So we have 12 crystals that contain potassium to pick from. Target formation energy: −2.412 eV/atom, tolerance 0.100 eV/atom. Calculations are PBEsol in the unnamed code, one crystal at a time.

Here's the mean atomic mass of each candidate. That part is known already.

```
candidate           structure  mean atomic mass (u)
KSrNb2O6               P4/mmm                    41
K4IrO4                   I4/m                    46
K3Li3Bi2                P-6m2                    70
KTl2AsO4                I-42m                    73
K4PI                     R-3m                    52
CsKAs2F12                 P-1                    34
KTaO3        cubic perovskite                    54
KGeSb                  P6_3mc                    78
K2TiF6                  P-3m1                    27
KNaBi8I2O12              Immm                    91
KTlAs2F12                 P-1                    39
KF                  rock salt                    29
```

Earlier results on crystals that contain potassium tell us something. Mean atomic masses and formation energies mostly rise together there. A higher mean atomic mass points to a higher formation energy. That guides the search.

Start with KTl2AsO4. It comes out at −1.225 eV/atom. Too high. So next we want a lower mean atomic mass. That's K4PI, at 52 u. It gives −0.676 eV/atom. The result for K4PI moved away from the target. That goes against the rule of thumb. So the mean atomic mass isn't all that counts. We keep going. We are above the target, which points to a lower mean atomic mass. The next candidate is K2TiF6, with a mean atomic mass of 27 u, and it gives −3.276 eV/atom. The straight line through the last two results hits the target near 35 u in mean atomic mass. Of the crystals left, CsKAs2F12 is nearest, with 34 u. It comes out at −2.473 eV/atom. That is close enough to −2.412 eV/atom. We are done after four runs.